Search over share of N replaced by C for a set volume per atom in TaVN2 (Pmm2)

Runs with r2SCAN in the unnamed plane-wave code are used to pin down the share of N replaced by C at which the volume per atom of TaVN2 (Pmm2) equals 9.7 Å³, to within 0.1 Å³. We can run at 0, 25, 50 and 75 % and at no other settings.

A first calculation at 50 % comes out at 10.0 Å³. The value is above the target. With only one point the direction is unknown, so we try 75 %, which gives 10.2 Å³.

The value moved away from the target, so we turn back and try 0 % on the other side, which gives 9.7 Å³. This meets the target of 9.7 Å³ to within the tolerance, and the search ends.